Finding a crystal with a given refractive index among crystals of two elements

The question was which of 12 crystals of two elements came to a refractive index of 3.470, within 0.060. Candidates were calculated one after the other with PBE+D3 in Quantum ESPRESSO.

The band gap of each candidate was already known from earlier calculations:

| candidate | band gap (eV) |
|---|---|
| LiCl (wurtzite) | 6.10 |
| CaS (rock salt) | 2.33 |
| AlSb (zinc blende) | 1.25 |
| AlAs (zinc blende) | 1.47 |
| AlP (zinc blende) | 1.59 |
| NaH (rock salt) | 3.85 |
| MgS (rock salt) | 2.80 |
| KH (rock salt) | 3.44 |
| LiI (rock salt) | 4.36 |
| LiF (rock salt) | 9.35 |
| SrSe (rock salt) | 2.19 |
| LiBr (rock salt) | 5.09 |

Earlier results for crystals of two elements showed that those with a larger band gap mostly had a lower refractive index. This guided the choice of candidates. The first crystal calculated was CaS, with a result of 2.244. To bring the value up toward the target, a smaller band gap was tried: AlSb, at 1.25 eV, which gave 3.442. That matched the target of 3.470 within the tolerance, and the search among crystals stopped here.